Selecting from crystals that contain yttrium by volume per atom

Among 12 crystals that contain yttrium, one with a volume per atom of 13.480 Å³ is sought. The tolerance is 0.300 Å³. Candidates are calculated one after another with MACE-MPA-0 in MACE 0.3.16. The mean atomic mass is known for all candidates. The table lists it.

```
candidate,mean atomic mass (u)
YAlCo3Si (P6/mmm),53
Y2PN (P4/mmm),56
YScAsTe (Cm),84
YAgO2 (P-6m2),57
KYHf2O6 (Fm-3m),58
Lu2YAlO6 (R32),56
Y2AgO4 (I4/mmm),50
LaYSc2O6 (R3),41
YScTa2O8 (C2),52
YSc3O6 (R3),32
Y2Ru2O7 (Fd-3m),45
Y2HfNbO7 (Cm),51
```

Within crystals that contain yttrium, the volume per atom is mostly larger where the mean atomic mass is higher. This rule from earlier results directs the search.

The first run is for Y2Ru2O7. It gives 12.270 Å³. This result is too low. A crystal with a higher mean atomic mass is therefore next. This is Y2AgO4, with a mean atomic mass of 50 u. It gives 13.679 Å³. This is within the tolerance. This crystal is the one sought.